Among 12 films with (11-20) faces, the aim was to find one with an electron affinity of 3.4 eV, within 0.1 eV. Each candidate was calculated separately with PBE in Quantum ESPRESSO 7.5.

From earlier calculations, the band gap of every candidate was already known. These values are listed below.

```json
[
  {"candidate": "K2NaCl3(11-20)", "crystal structure": "P-3m1", "film": "8.6 Å", "band gap (eV)": 4.4},
  {"candidate": "SiPb(11-20)", "crystal structure": "wurtzite", "film": "4.4 Å", "band gap (eV)": 0.5},
  {"candidate": "MgZnSe2(11-20)", "crystal structure": "R3m", "film": "4.1 Å", "band gap (eV)": 2.7},
  {"candidate": "Al2Ga2InSb5(11-20)", "crystal structure": "R3m", "film": "6.7 Å", "band gap (eV)": 0.2},
  {"candidate": "La2Se2S(11-20)", "crystal structure": "P-6m2", "film": "4.6 Å", "band gap (eV)": 1.1},
  {"candidate": "ZnGeN2(11-20)", "crystal structure": "R3m", "film": "6.4 Å", "band gap (eV)": 0.7},
  {"candidate": "Al3Ga2Sb4As(11-20)", "crystal structure": "R3m", "film": "4.3 Å", "band gap (eV)": 1.3},
  {"candidate": "InAlN2(11-20)", "crystal structure": "R3m", "film": "5.0 Å", "band gap (eV)": 0.5},
  {"candidate": "LaYO3(11-20)", "crystal structure": "P3m1", "film": "3.8 Å", "band gap (eV)": 2.9},
  {"candidate": "GeSnTeSe(11-20)", "crystal structure": "R3m", "film": "8.5 Å", "band gap (eV)": 0.8},
  {"candidate": "GaCuS2(11-20)", "crystal structure": "P3m1", "film": "7.6 Å", "band gap (eV)": 0.8},
  {"candidate": "Al4GaP5(11-20)", "crystal structure": "R3m", "film": "7.8 Å", "band gap (eV)": 1.4}
]
```

The choice was guided by earlier results for films with (11-20) faces, in which a larger band gap was mostly found together with a smaller electron affinity.

1. First, K2NaCl3(11-20) was calculated, giving an electron affinity of 1.6 eV.
2. Because the result was too low, the search turned to a smaller band gap. LaYO3(11-20), with a band gap of 2.9 eV, gave 1.6 eV.
3. The value was too low. The next candidate therefore had a smaller band gap: GeSnTeSe(11-20), with 0.8 eV, which gave 4.0 eV.
4. A linear estimate based on the last two results gave a band gap of about 1.3 eV. The closest remaining candidate, Al3Ga2Sb4As(11-20) at 1.3 eV, gave 3.7 eV.
5. From a straight line through the last two results, the target corresponded to a band gap of about 1.8 eV. Among the candidates left, Al4GaP5(11-20) was nearest at 1.4 eV. Its result was 4.3 eV.
6. Against the rule of thumb, Al4GaP5(11-20) took the result further from the target. The band gap was clearly not the only thing that counted, and the search went on. To bring the value down, a candidate with a larger band gap was needed. The choice was MgZnSe2(11-20), at 2.7 eV, and its result was 3.4 eV.

Since this was close enough to 3.4 eV, this crystal was the one looked for and the search ended after six runs.